Calculations with HSE06@PBE in GPAW 26.7.0 were used to find the biaxial strain in the (100) plane at which LiPSe2 (Cc) attains a minimum direct gap of 1.50 eV, within 0.02 eV. Before the present calculations, all structures had been relaxed using PBE. The settings available for the runs are limited to 0, +0.8, +1.6 and +2.4 %.

The first run, at +1.6 %, gave 1.83 eV.
The result exceeds the target. Since one run cannot indicate the direction, a further run was made at +2.4 %, which yielded 1.89 eV.
The last step went in the wrong direction, so the next run was made on the other side, at 0 %. It gave 1.50 eV.
The target of 1.50 eV was thus met within the tolerance, and no further runs were made.